The task is to pick out, from 14 films that contain cadmium, a crystal whose surface energy is 0.27 J/m² within 0.02 J/m². Candidates are run one after another with PET-MAD-S 1.6+D3(BJ) in UPET 0.3.1.

Mean nearest-neighbour distance for each candidate, from earlier calculations:

\begin{tabular}{lrrr}
\hline
candidate & crystal structure & film & mean nearest-neighbour distance (Å) \\
\hline
ZnCdSb3I(010) & Cc & 5.0 Å & 2.7088 \\
ZnCd2S3(100) & I-4m2 & 4.1 Å & 2.3539 \\
CdSiN2(11-20) & R3m & 7.8 Å & 1.8150 \\
Cd4HgTe4Se(100) & Imm2 & 9.1 Å & 2.7170 \\
CaCd2As2(11-20) & P-3m1 & 8.7 Å & 2.7212 \\
Zn2Cd3Se2S3(11-20) & R3m & 6.1 Å & 2.3961 \\
CdS(110) & zinc blende & 12.6 Å & 2.4874 \\
HgCdTe2(11-20) & R3m & 7.0 Å & 2.7835 \\
Cd5HgS6(010) & Cm & 6.3 Å & 2.4807 \\
Cd3Hg2SeS4(100) & I-4m2 & 6.3 Å & 2.5052 \\
Cd2HgTe2S(010) & Imm2 & 4.5 Å & 2.6288 \\
MgCd2O3(11-20) & P3m1 & 3.5 Å & 1.9621 \\
Cd4SeS3(010) & Cm & 8.5 Å & 2.4936 \\
CdHg4Te5(11-20) & R3m & 4.6 Å & 2.7555 \\
\hline
\end{tabular}

Guide for the search: among films that contain cadmium, the mean nearest-neighbour distance and the surface energy have mostly moved in opposite directions in earlier results, a larger mean nearest-neighbour distance going with a lower surface energy.

First candidate: MgCd2O3(11-20), surface energy 0.97 J/m². Result above target. Next candidate CdHg4Te5(11-20), whose mean nearest-neighbour distance of 2.7555 Å is larger. It gives 0.27 J/m². This crystal meets the target of 0.27 J/m². Search ended after two runs.